This page tracks a search through 8 crystals of two elements for a minimum direct gap of 4.2 eV within 0.2 eV, with each candidate calculated separately in VASP at the GAM level.

Earlier calculations already give the mean nearest-neighbour distance of each candidate, as listed in the table below.

| candidate | structure | mean nearest-neighbour distance (Å) |
|---|---|---|
| MgO2 | Pa-3 | 1.6903 |
| WO3 | P4/nmm | 1.8089 |
| YP5 | P2_1/m | 2.2706 |
| BeTe | zinc blende | 2.4842 |
| CO2 | I-42d | 1.3910 |
| SiO2 | P3_221 | 1.6096 |
| Sc2Se3 | C2/m | 2.6680 |
| Sc2O3 | C2/m | 2.0473 |

For crystals of two elements, earlier results suggest that the mean nearest-neighbour distance and the minimum direct gap mostly move in opposite directions, so those with a larger mean nearest-neighbour distance tend to have a smaller minimum direct gap. This guides the choice.

1. A first calculation for SiO2 gives a minimum direct gap of 6.1 eV.
2. The target lies below this value. The next crystal should have a larger mean nearest-neighbour distance, and WO3, at 1.8089 Å, is chosen. Its result is 0.6 eV.
3. From a straight line through the previous two points, the target should correspond to a mean nearest-neighbour distance near 1.6784 Å. MgO2, with 1.6903 Å, is the closest candidate left and comes out at 4.3 eV.

With this result the search is complete, as this crystal is the one we set out to find.